Finding a wanted formation energy among crystals that contain scandium

I sought, among 15 crystals that contain scandium, a crystal with a formation energy of -1.7481 eV/atom within 0.0800 eV/atom. The formation energy was computed with r2SCAN+rVV10 in the unnamed code, one candidate at a time.

From earlier calculations, the volume per atom of each candidate is already known. I list these values in the following table.

```
candidate    structure  volume per atom (Å³)
Sc2Te2Se          R-3m                  27.5
Y5Sc3In4N12      I-4m2                  13.2
ScAlN2          Pna2_1                  12.0
Sc4GaN5           C2/m                  11.0
ScPdSi           P-62m                  16.2
ScPbPCl2         P-6m2                  34.9
ScBO3             R-3c                   9.9
ScAlGa2O6           P1                  10.7
Sc2Ge2Te4Se         Cm                  27.8
Sc4AlN5           C2/m                  10.7
YSc3AlN5           R3m                  11.3
ScInN2            P3m1                  14.0
Sc4InN5           C2/m                  11.6
Sc4Te2SeS3          Cm                  24.3
ScInGe2S5         P3m1                  22.0
```

My choice is guided by earlier results for crystals that contain scandium, in which those with a larger volume per atom mostly also show a higher formation energy.

1. The first candidate is YSc3AlN5, with a formation energy of -1.9640 eV/atom.
2. Too low. The next choice is therefore ScInN2, with a larger volume per atom of 14.0 Å³. Its result is -1.0717 eV/atom.
3. On a linear estimate, the target corresponds to a volume per atom of about 12.0 Å³. Among the candidates not yet tried, ScAlN2 is closest with 12.0 Å³. Its result is -1.7876 eV/atom.

I stop here, since this crystal meets the target of -1.7481 eV/atom.